### Selecting from crystals of space group Pm-3m that contain nitrogen a crystal of given lattice parameter a

Among 14 crystals of space group Pm-3m that contain nitrogen, we seek one whose lattice parameter a is 4.45 Å within 0.04 Å, calculating candidates one by one with PBEsol in VASP. The mean atomic mass is already known for every candidate and is listed in the following table.

```
candidate  mean atomic mass (u)
Sr3SbN                    79.73
Sr3AsN                    70.36
Hf3CrN4                   80.44
Y3InN4                    54.70
Al3InN4                   31.47
Zr4PN3                    54.74
Sc3InN                    52.74
Cr3InN                    56.96
LuTi3N4                   46.82
ZrV3N4                    37.51
Pb3BiN                   168.92
Ti4CN3                    30.69
LuSc3N                    64.77
Mg3PN                     23.58
```

Among crystals of space group Pm-3m that contain nitrogen, a higher mean atomic mass has generally gone together with a larger lattice parameter a in earlier results. The search makes use of this. First in line is LuSc3N, with a calculated lattice parameter a of 4.56 Å. Being too high, the result points towards a lower mean atomic mass. The choice falls on Y3InN4 (54.70 u), which gives 4.82 Å. Contrary to the rule of thumb, Y3InN4 has moved away from the target, and so the mean atomic mass cannot be the only factor. We carry on with the remaining candidates. As the result exceeds the target, the next candidate should have a lower mean atomic mass. Mg3PN, with 23.58 u, yields 4.15 Å. Joining the last two results by a straight line suggests a mean atomic mass near 37.51 u. Among those left, ZrV3N4 (37.51 u) is the nearest and gives 4.23 Å. Being too low, the result points towards a higher mean atomic mass. The choice falls on Sc3InN (52.74 u), which gives 4.42 Å. This is the crystal that was looked for, and no further candidates need be examined.